# Working out the biaxial strain in the (0001) plane needed for a given density in W2TeSe3 (P3m1)

What we set out to find was the biaxial strain in the (0001) plane that brought the density of W2TeSe3 (P3m1) to 9.03 g/cm³ within 0.02 g/cm³, using rev-vdW-DF2 calculations in VASP. Only the settings 0, +1, +2 and +3 % are admissible for the calculations.

The first run, at 0 %, gave 9.32 g/cm³. Since stretching a crystal usually lowers its density, and our value was too high, we went to +1 % next. It came out at 9.18 g/cm³.

A straight line through the last two runs reached the target at about +2.1 %. The nearest setting available was +2 %, and it gave 9.04 g/cm³. This result was close enough to the target of 9.03 g/cm³, and the search ended after three runs.